### Locating a required minimum direct gap among crystals of three elements

Aim: to find which of 10 crystals of three elements has a minimum direct gap of 2.88 eV, within 0.20 eV. The minimum direct gap is calculated with PBE in VASP, one candidate at a time. The structures used here come from an earlier relaxation carried out with PBEsol. Already available for all candidates is the mean atomic mass, tabulated below.

```json
[
  {"candidate": "Si2N2O (Cmc2_1)", "mean atomic mass (u)": 20.0},
  {"candidate": "Ge2Bi2Te5 (Cm)", "mean atomic mass (u)": 133.5},
  {"candidate": "Ga3AlAs4 (Cm)", "mean atomic mass (u)": 67.0},
  {"candidate": "SbPO4 (P2_1/m)", "mean atomic mass (u)": 36.1},
  {"candidate": "ZrWO5 (Pm)", "mean atomic mass (u)": 50.7},
  {"candidate": "NbSbO4 (Cmmm)", "mean atomic mass (u)": 46.4},
  {"candidate": "NaSbF6 (Fm-3m)", "mean atomic mass (u)": 32.3},
  {"candidate": "SiGeO4 (P-42_1m)", "mean atomic mass (u)": 27.5},
  {"candidate": "Sc2GaN3 (P-3m1)", "mean atomic mass (u)": 33.6},
  {"candidate": "Sc3In2N5 (C2/m)", "mean atomic mass (u)": 43.5}
]
```

The choice is guided by earlier results for crystals of three elements: in most of them, a higher mean atomic mass is accompanied by a smaller minimum direct gap.

Sc2GaN3 is calculated first, giving a minimum direct gap of 2.00 eV.

The result falls short of the target. The next candidate therefore has a lower mean atomic mass: Si2N2O (20.0 u), which gives 5.04 eV.

Joining the two latest results by a straight line places the target near a mean atomic mass of 29.7 u. SiGeO4, with 27.5 u, is the nearest remaining candidate and yields 2.88 eV.

This crystal is therefore the one sought, and no further candidates are examined.